**Mean nearest-neighbour distance of YIn4N5 (I4/m) versus biaxial strain in the (001) plane: search for a target value**

The mean nearest-neighbour distance of YIn4N5 (I4/m) should reach 2.2728 Å, within 0.0030 Å. The biaxial strain in the (001) plane needed for this is found by PET-MAD-S 1.6 calculations in UPET 0.3.1. Results can be obtained for -1.5, -0.75, 0, +0.75 and +1.5 %, but not for intermediate or other settings.

At 0 %, the first run yields 2.2894 Å. The value so far is too high. Since stretching a crystal usually moves its atoms apart, the next setting is -1.5 %, which gives 2.2584 Å. A straight line through the last two runs reaches the target at about -0.80 %. The nearest available setting, -0.75 %, gives 2.2745 Å. This is within tolerance of the target, 2.2728 Å, and the search ends after three runs.